The question here is at which share of La replaced by Pb the maximum zone-centre vibration frequency of LaS (rock salt) reaches 238.2 cm⁻¹, within 4.0 cm⁻¹. I answered it with PET-OMAD-S calculations in UPET. Keep in mind that we can run it at 0, 25, 50, 75 and 100 %, and at no other setting.

The first setting tried was 75 %, and it gave 186.1 cm⁻¹. That is too low, and from one run alone it isn't clear which way to go, so the second run was at 25 %. It gave 229.0 cm⁻¹. Since the last step helped but didn't go far enough, I continued to 0 %. The result was 239.8 cm⁻¹. That meets the target within the tolerance, so there was no need to go further. In all, the search used three runs.